### Looking among crystals of space group P3m1 that contain sulfur for a set Young's modulus

Aim: among 9 crystals of space group P3m1 that contain sulfur, find one with a Young's modulus of 50 GPa, within 1 GPa. Candidates are calculated one by one with PET-OMat-S+D3(BJ) in UPET. Each candidate has a known formation energy from earlier calculations. They are as follows.

```
candidate     formation energy (eV/atom)
Ga4In4Se5S3                        −0.54
Zn2BeSeS2                          −0.80
Zn3HgS4                            −0.68
MgZn2SeS2                          −0.99
Zr2Sn3Se5S5                        −0.88
ZrHfSn3Se5S5                       −0.89
ZrHfSnS6                           −1.31
SnSeS                              −0.45
In2SeS                             −0.54
```

Earlier results for crystals of space group P3m1 that contain sulfur show that those with a higher formation energy mostly have a lower Young's modulus. This guides the choice here, though the rule is drawn from crystals of space group P3m1 that contain sulfur only.

The first candidate is Zr2Sn3Se5S5, with a Young's modulus of 52 GPa. Since the value is too high, Zn2BeSeS2 is chosen for its higher formation energy of −0.80 eV/atom. Its result is 94 GPa. Against the rule of thumb, Zn2BeSeS2 ends up further from the target. Clearly formation energy is not the only factor. The search goes on. Since the value is too high, SnSeS is chosen for its higher formation energy of −0.45 eV/atom. Its result is 50 GPa. SnSeS meets the target with 50 GPa, after three runs.